Screening crystals of space group P2/c for a target volume per atom

Out of 13 crystals of space group P2/c, I wanted one whose volume per atom came to 9.95 Å³ within 0.60 Å³. I ran SevenNet-0+D3(BJ) calculations in SevenNet, one candidate after another. The mean atomic mass of each candidate was already known and is listed below.

| candidate | mean atomic mass (u) |
|---|---|
| TaGaO4 | 52.4 |
| HfCl4 | 64.1 |
| LaTaO4 | 64.0 |
| LiLuF4 | 43.0 |
| ZrCl4 | 46.6 |
| NbInO4 | 45.3 |
| YTaO4 | 55.6 |
| TiCl4 | 37.9 |
| TiSiO4 | 23.3 |
| NbBiO4 | 61.0 |
| HfTi3O8 | 37.5 |
| NbTlO4 | 60.2 |
| MgNb2O6 | 34.0 |

Among crystals of space group P2/c, earlier results showed mean atomic mass and volume per atom mostly rising together: a higher mean atomic mass usually meant a larger volume per atom. This guided the choice. My first pick was TiCl4, with a result of 24.27 Å³. That was too high, so I took a crystal with a lower mean atomic mass next: TiSiO4, with a mean atomic mass of 23.3 u. It gave 10.01 Å³. That matched the target of 9.95 Å³ within the tolerance, which made this crystal the answer.